The aim is to find the pressure at which the change in volume per atom of Ta (bcc) reaches −5.2 %, within 0.2 %. This is determined from EAM calculations in LAMMPS 22 Jul 2025. The available settings are limited to 4, 8, 12 and 16 GPa.

Starting at 8 GPa, the result is −3.7 %. The value is too high. A single run gives no direction, so a second run follows at 16 GPa, giving −6.8 %. A straight line through the last two runs reaches the target at about 11.9 GPa. The nearest available setting is 12 GPa, which gives −5.3 %. This run is within the tolerance. No further settings are tried.

The table lists the runs above in the sequence in which they were made.

\begin{tabular}{lr}
\hline
pressure (GPa) & change in volume (\%) \\
\hline
8 & -3.7 \\
16 & -6.8 \\
12 & -5.3 \\
\hline
\end{tabular}